## Finding the biaxial strain in the (11-20) plane that gives Co3Ni2Si10 (R-3m) a chosen volume per atom

Let me now determine at which biaxial strain in the (11-20) plane the volume per atom of Co3Ni2Si10 (R-3m) equals 12.59 Å³ to within 0.02 Å³. I calculate it with PBE, running VASP. For this question I work with the settings -2.4, -1.6, -0.8 and 0 % only, because those are the ones at which a run can be done.

My first calculation is at 0 %. It gives 12.97 Å³. The value so far is too high. Since stretching a crystal usually gives it more volume, I move to -0.8 %, which gives 12.84 Å³. Drawing a straight line through the last two results, I expect the target near -2.34 %. I take the closest available setting, -2.4 %, and get 12.59 Å³. This is near enough to 12.59 Å³, and the search is finished.